Searching among crystals that contain zinc for a given band gap

Which of 13 crystals that contain zinc has a band gap of 1.12 eV, within 0.10 eV? The band gap is calculated with r2SCAN in the unnamed code, one candidate at a time. The crystal structures come from an earlier relaxation with PBEsol. The candidates and their known mean atomic mass are as follows:

| candidate | structure | mean atomic mass (u) |
|---|---|---|
| Zn3CdO4 | P3m1 | 47 |
| MgZn4O5 | R3m | 37 |
| Zn2GeO3 | Imm2 | 42 |
| Zn13Fe | C2/m | 65 |
| Zn4AsPH2O10 | P1 | 29 |
| Zn2SeS | P-4m2 | 60 |
| EuZn2As2 | P-3m1 | 87 |
| MgZnO2 | R-3m | 30 |
| Zn2CdHgTe2Se2 | Pc | 107 |
| CaZn5CdNi5 | P3m1 | 64 |
| Zn5TeSeS3 | P1 | 63 |
| MgZn2CdO4 | Pm | 41 |
| LiZn2O3 | C2/c | 31 |

Among crystals that contain zinc, a higher mean atomic mass mostly goes with lower values of band gap, according to earlier results. The search uses this. For Zn3CdO4, the first candidate, the band gap is 0.58 eV. That is too low, so a crystal with a lower mean atomic mass comes next: MgZn2CdO4, with 41 u. It gives 1.29 eV. A straight line through the last two results puts the target at a mean atomic mass of about 42 u. Of the crystals left, Zn2GeO3 comes nearest (42 u), and it gives 1.11 eV. Being close enough to 1.12 eV, this crystal ends the search.